Adjustment of biaxial strain in the (001) plane to a target minimum direct gap in CaS (rock salt)

This section determines, by calculation with PBEsol in Quantum ESPRESSO, the biaxial strain in the (001) plane that gives CaS (rock salt) a minimum direct gap of 2.909 eV to within 0.005 eV. At settings other than -1.5, -0.75, 0, +0.75 and +1.5 %, no runs could be done.

The calculation at 0 % serves as a starting point and gives 3.004 eV.

Being too high, the result calls for a change of setting whose direction is not yet known. The run at -1.5 % gives 2.911 eV. Since this value satisfies the tolerance, the search terminates after two runs.